Goal: find the share of In replaced by Al at which In2PO5 (P-1) has a band gap of 2.69 eV, within 0.07 eV. We use r2SCAN+rVV10 calculations in VASP 6.6.1. Before these calculations, all structures had been relaxed with r2SCAN. The data set covers 0, 25, 50, 75 and 100 % and no other settings.

Run 1 is at 100 %. The result is 4.18 eV. At the end setting of the first run, the value was too high. So the search can only move one way. 75 % comes next, with a result of 4.16 eV.

This is closer, but not close enough. We go further, to 25 %. The result is 2.93 eV. The last step went the right way but not far enough. The next run is at 0 %, further on. It gives 2.73 eV. The result is within the tolerance, so no further run is needed.